**Which biaxial strain in the (10-10) plane gives SiSn3O8 (R-3) the wanted minimum direct gap**

The target is a minimum direct gap of 1.415 eV for SiSn3O8 (R-3), with a tolerance of 0.040 eV. The setting varied is biaxial strain in the (10-10) plane. Each run is a PBE calculation in GPAW. The choice of setting is limited to -3, -1.5, 0, +1.5 and +3 %.

The first calculation is done at 0 %. It gives 1.090 eV. Too low. A single run cannot show the direction, so +3 % is tried next. It gives 0.596 eV. The last two points, joined by a straight line, meet the target at about -2.0 %. The closest setting on offer is -1.5 %. There the value is 1.264 eV. By a straight line through the last two results, the target lies at about -2.5 %. -3 % is the nearest setting that can be used. It gives 1.426 eV. This lies close enough to the target of 1.415 eV. The search stops after four runs.